At what share of Hf replaced by Zr does the density of HfS2 (CdI2 type) reach 4.3 g/cm³, within 0.1 g/cm³? Calculations with SCAN+rVV10 in VASP answer this question. Only the settings 0, 25, 50, 75 and 100 % can be computed.

At 100 %, the calculation yields 3.7 g/cm³. With the first run at the edge of the range and its value too low, one side of the range is closed. The next run is at 50 %. Its value is 4.9 g/cm³.

A straight line through the last two runs reaches the target at about 75 %. The nearest available setting is 75 %, and it gives 4.3 g/cm³. The result falls within the tolerance around the target. The search is complete after three runs.

The table below lists all runs described above in the order in which they were made.

| share replaced (%) | density (g/cm³) |
|---|---|
| 100 | 3.7 |
| 50 | 4.9 |
| 75 | 4.3 |